The task is to find the biaxial strain in the (0001) plane at which the mean nearest-neighbour distance of HfMoN2 (P-3m1) reaches 2.2284 Å, within 0.0030 Å. Calculations with PET-OMat-S in UPET 0.3.1 answer it. Only -3, -1.5, 0, +1.5 and +3 % can be used. Other settings are not available for runs.

At 0 %, the first calculation gives 2.2343 Å. The value so far is too high. It is known that stretching a crystal usually moves its atoms apart. The next setting is therefore −3 %. It gives 2.2077 Å.

The results at −3 % and 0 % bracket the target. So −1.5 %, which lies between, is tried next. It gives 2.2214 Å. The target, 2.2284 Å, sits between two neighbouring settings. These are −1.5 % and 0 %. Each result is outside the tolerance. 0 % gives the nearer value, 2.2343 Å. Interpolating between them gives roughly −0.7 %.